### Finding the pressure that gives KYSn2O6 (Amm2) a chosen minimum direct gap

Here the pressure serves as the setting to be tuned. The goal is a minimum direct gap of 2.721 eV for KYSn2O6 (Amm2), within 0.030 eV, as calculated with LDA in Quantum ESPRESSO. Before these calculations, all structures were relaxed with r2SCAN. The available runs cover the settings 0, 2.5, 5 and 7.5 GPa. No other setting can be run.

A first calculation is made at 0 GPa. It yields 2.199 eV.

The first run was made at an extreme setting. Its result was too low. This left only the settings on one side as candidates. The next choice was 2.5 GPa, which gave 2.391 eV.

Drawing a straight line through the last two points places the target near 6.8 GPa. At 7.5 GPa, the nearest setting, the result is 2.742 eV.

The target was 2.721 eV, and this result lies within the tolerance. The search therefore ends.